We search 12 crystals that contain germanium for a minimum optical phonon frequency of 111 cm⁻¹, allowing 4 cm⁻¹ either way. One candidate at a time, the minimum optical phonon frequency is calculated with HSE06 in the unnamed code.

From earlier calculations, we already know the volume per atom of each candidate. The table below lists these values.

\begin{tabular}{lrr}
\hline
candidate & structure & volume per atom (Å³) \\
\hline
Ti4PdPt3Ge4 & P-43m & 17.3 \\
SiGe & P6\_3mc & 21.4 \\
Zr2SiGeO8 & I-4m2 & 11.3 \\
GePbP2 & I-42d & 23.8 \\
GeO2 & P3\_121 & 14.1 \\
Zn2Ge & antifluorite & 18.2 \\
MgGeAs2 & I-42d & 24.7 \\
BaAuSi2Ge & I4mm & 21.3 \\
TaVGe & I4/mmm & 16.0 \\
ZrCoGe2 & P4/nmm & 15.8 \\
TiGe & NiAs type & 17.7 \\
GeO2 & rutile & 9.3 \\
\hline
\end{tabular}

Earlier results for crystals that contain germanium show that those with a larger volume per atom mostly have a lower minimum optical phonon frequency. We use this to guide the choice among the candidates. First up is MgGeAs2. Its minimum optical phonon frequency is 76 cm⁻¹. Too low. The next candidate should have a smaller volume per atom, so we pick BaAuSi2Ge, with 21.3 Å³, and get 92 cm⁻¹. A linear estimate from the last two results suggests a volume per atom of roughly 17.3 Å³. Ti4PdPt3Ge4, with 17.3 Å³, is the nearest candidate left, and its result is 111 cm⁻¹. This is the crystal that meets the target, found after three runs.